Which of 11 crystals that contain mercury has an elastic constant C11 of 48 GPa, within 7 GPa? To answer this, the elastic constant C11 is computed for each candidate in turn, with MACE-MPA-0 in MACE. Values of mean nearest-neighbour distance from earlier calculations are available for all candidates and are given below.

| candidate | structure | mean nearest-neighbour distance (Å) |
|---|---|---|
| ZrHgSeO2 | P4/mmm | 2.37 |
| Hg6TeSe3S2 | P3m1 | 2.68 |
| Mg4HgSe2S3 | R3m | 2.52 |
| ZnCdHgTe3 | P3m1 | 2.78 |
| Cd3HgSeS3 | P3m1 | 2.60 |
| HgTe | zinc blende | 2.89 |
| MgHgSe2 | P3m1 | 2.64 |
| BaCaHg2O4 | P4/mmm | 2.37 |
| TiHgB2O6 | R-3 | 1.55 |
| HgPb2B2O6 | R-3m | 1.73 |
| ZnHgS2 | R3m | 2.42 |

Among crystals that contain mercury, earlier calculations indicate that those with a larger mean nearest-neighbour distance generally have a lower elastic constant C11, and the selection was made on this basis.

The search begins with ZnHgS2, which gives 88 GPa. The value exceeds the target. The next candidate therefore has a larger mean nearest-neighbour distance: Cd3HgSeS3, at 2.60 Å, which gives 66 GPa. A straight line through the last two results puts the target at a mean nearest-neighbour distance of about 2.75 Å. Of the remaining candidates, ZnCdHgTe3 comes nearest, with 2.78 Å, and gives 60 GPa. This result is too high, so a crystal with a larger mean nearest-neighbour distance is taken next: HgTe, with 2.89 Å. It gives 49 GPa. Its value lies within the tolerance, and it is thus the crystal sought.